# Tuning the density of Nb3B2 (P4/mbm) by share of Nb replaced by Ta

The aim of this series is to determine at which share of Nb replaced by Ta the density of Nb3B2 (P4/mbm) reaches 14.77 g/cm³, within 0.30 g/cm³. Calculations with PBE in VASP 6.6.1 are used to answer this. It should be noted that results can be obtained only at 0, 33.3, 66.7, 83.3 and 100 %.

The initial run was made at 83.3 % and produced 13.60 g/cm³.

As the value is too low and the direction of the dependence is not yet known, a second run followed at 33.3 %, with the result 10.12 g/cm³.

The last step went in the wrong direction, so the next run was made on the other side, at 100 %. It gave 14.74 g/cm³.

The search is therefore complete, having required three runs in total.